**Going through crystals that contain zinc to match a band gap**

Let's search 10 crystals that contain zinc for one whose band gap comes to 1.8 eV, within 0.1 eV, calculating one candidate at a time with LDA in SIESTA. These calculations start from structures relaxed earlier with another method, namely PBEsol.

Each candidate comes with a known mean atomic mass:

| candidate | structure | mean atomic mass (u) |
|---|---|---|
| Zn2SiGeN4 | Pc | 36 |
| MgZn2Cd2Te5 | Imm2 | 102 |
| MgZnO2 | I4_1/amd | 30 |
| Zn3HgTe4 | P6_3mc | 113 |
| ZnAu2SnSe4 | Ama2 | 112 |
| MgZn3Te4 | P6_3mc | 91 |
| BaZnGaPt | R3m | 117 |
| ZrZnAg2Se4 | I-42m | 86 |
| InGaZnO4 | R3m | 45 |
| TiZnTe4 | P2/m | 104 |

Here is what guides the choice: among crystals that contain zinc, a higher mean atomic mass mostly goes with a smaller band gap, going by earlier results. Our first calculation is for BaZnGaPt, which comes to 0.0 eV. This undershoots. The search turns to Zn2SiGeN4, whose mean atomic mass is lower at 36 u. The result is 2.9 eV. The value is too high. A crystal with a higher mean atomic mass is taken next, ZrZnAg2Se4 (86 u), and gives 0.9 eV. Below the target. Next is InGaZnO4, whose mean atomic mass is lower at 45 u, giving 1.3 eV. Between 36 u and 45 u: that's the mean atomic mass the wanted crystal should have, judging by the results and the rule we followed. Unfortunately, none of the untried candidates has a mean atomic mass in that interval, so there's nothing left to pick. Of the four runs we made, the one that got nearest was for InGaZnO4, at 1.3 eV.